Target: net spin moment per atom of CrSb2 (Pnnm) at 0.920 μB ± 0.010 μB. Variable: thickness of a film with (010) faces. Method LDA, program SIESTA. Relaxation was done separately, with PBEsol. Runs are available only at 6.8, 10.1, 13.5 and 16.9 Å.

At 6.8 Å: 1.161 μB. Result of the first run is above the target. That run already sat at the limit of the range, so the search can only move one way. 10.1 Å gives 1.028 μB. Continue further, to 13.5 Å: 0.913 μB. The result is close enough to 0.920 μB. Search ends.